The aim was to find the biaxial strain in the (001) plane for which GeO2 (rutile) has a strain normal to the plane of -1.542 %, to a tolerance of 0.200 %. Calculations were carried out with PBE in VASP 6.6.1. Runs are available at -3, -1.5, +1.5 and +3 % and at no other settings.

The first calculation, at -3 %, gave 2.059 %. The value obtained so far was too high. Since a crystal that is stretched in a plane usually gets thinner across it, the next run used -1.5 %, which gave 0.969 %.

The last two results, joined by a straight line, point to about +2.0 %. A calculation at the nearest available setting, +1.5 %, gave -0.848 %. A straight line through the last two points reaches the target at about +2.6 %. The nearest available setting is +3 %, which gave -1.600 %. With this value inside the tolerance, the search was concluded.